The question here is at which share of Hf replaced by Zr the formation energy of Hf3N4 (I-43d) reaches -1.55 eV/atom, within 0.01 eV/atom. Calculations with PBEsol in VASP are used to answer it. Calculations are available only at the following settings: 0, 16.7, 66.7 and 83.3 %.

Starting at 83.3 %, the result is -1.48 eV/atom. Starting at the limit of the range, the first run gave too high a value. The remaining settings all lie on one side of it. Of these, 66.7 % comes next. Its run gives -1.50 eV/atom.

Following a straight line through the previous two results leads to about 25 %, so the next run is at 16.7 %. It gives -1.55 eV/atom. With that, the target is met within the tolerance, and the search ends.